The electron affinity of MgZn3Se2S2 (P3m1) depends on the thickness of a film with (11-20) faces. Using PBEsol in Quantum ESPRESSO 7.5, we search for the setting that brings it to 3.28 eV, within 0.02 eV. Calculations can be carried out only at the following settings: 3.9, 5.9, 7.8 and 9.8 Å.

The first run, at 7.8 Å, gives 3.57 eV. The result exceeds the target. With only one run, the direction is not yet known, so 9.8 Å is tried next, giving 3.61 eV. The value has moved the wrong way. Going to the other side, the run at 3.9 Å gives 3.27 eV. This agrees with the target of 3.28 eV within the tolerance, which concludes the search after three runs.

For reference, the following table summarises every run in the sequence in which it was performed.

| thickness (Å) | electron affinity (eV) |
|---|---|
| 7.8 | 3.57 |
| 9.8 | 3.61 |
| 3.9 | 3.27 |